Among 16 crystals that contain sodium, a crystal with a formation energy of -0.663 eV/atom, within 0.100 eV/atom, was sought. The formation energy was calculated for one candidate at a time with MACE-MPA-0 in MACE 0.3.16. For each candidate, the volume per atom is available from earlier calculations and is given in the following table.

| candidate | structure | volume per atom (Å³) |
|---|---|---|
| BaNaCeSbO6 | F-43m | 15.235 |
| NaLiNbSbS6 | R3 | 24.574 |
| Na2LaLuO4 | I-4m2 | 14.774 |
| Na4IrO4 | I4/m | 13.867 |
| NaLaHf2O6 | P4/mmm | 13.839 |
| NaLiTa2O6 | Cmmm | 11.967 |
| NaAgO | R3m | 16.067 |
| Na7AgO4 | R-3m | 20.897 |
| Na4ZnCdFe2As4 | I-42m | 20.411 |
| NaScZr2O6 | P4/mmm | 13.835 |
| Na3CuI4 | P-43m | 41.000 |
| NaBiO3 | R-3 | 15.038 |
| NaLiV2Se4 | P2/m | 20.433 |
| BaNaNbBiO6 | F-43m | 15.441 |
| Na4CuO3 | Cc | 14.883 |
| NaInCuS3 | Imm2 | 20.413 |

The choice of candidates relied on earlier results for crystals that contain sodium, in which the formation energy is mostly higher where the volume per atom is larger.

First, Na7AgO4 was calculated. The result is -0.987 eV/atom. This is below the target, so a crystal with a larger volume per atom was chosen next: NaLiNbSbS6, whose volume per atom is 24.574 Å³. It gives -0.708 eV/atom. This crystal meets the criterion, and the search stops here.